The aim is to find the shear strain between [001] and [110] for which RbBr (CsCl type) has a mean nearest-neighbour distance of 3.39 Å, to within 0.01 Å. Calculations with LDA, carried out in Quantum ESPRESSO 7.5, serve this purpose. Only the settings 0, +2.25, +4.5 and +6.75 % are accessible to calculation.

The search begins at 0 %, where the result is 3.43 Å. At the limit of the range the value obtained was higher than required. The search therefore moves inward to +2.25 %, for which the calculation gives 3.40 Å. The value falls within the accepted tolerance, which brings the search to an end after two runs.